This search goes through 9 crystals of three elements until one reaches a density of states near the Fermi level of 0.62 states/eV per atom within 0.01 states/eV per atom. Calculations use optB86b-vdW in VASP, one candidate at a time. The crystal structures were relaxed beforehand with r2SCAN+rVV10.

The mean atomic mass is available for each candidate beforehand:

| candidate | mean atomic mass (u) |
|---|---|
| TaMoTe4 (P2/m) | 131.2 |
| TaSnTe4 (P2/m) | 135.0 |
| PtWS4 (P2/m) | 84.5 |
| TaPt2S6 (C2/m) | 84.8 |
| GeSb2S4 (R-3m) | 63.5 |
| Zr2TaS6 (C2/m) | 61.8 |
| TaPtTe4 (P2/m) | 147.7 |
| Ti2TaSe6 (C2/m) | 83.4 |
| ZrTaTe4 (P2/m) | 130.4 |

Previous results for crystals of three elements show mean atomic mass and density of states near the Fermi level rising together in most cases, with a higher mean atomic mass usually paired with a higher density of states near the Fermi level. This guides the selection.

We start with Zr2TaS6. Its density of states near the Fermi level comes out as 0.34 states/eV per atom. The value falls short. TaSnTe4, with a higher mean atomic mass of 135.0 u, is tried next and gives 0.40 states/eV per atom. Below the target, so the search turns to a higher mean atomic mass. TaPtTe4, at 147.7 u, yields 0.62 states/eV per atom. It is the crystal that was looked for, found after three runs.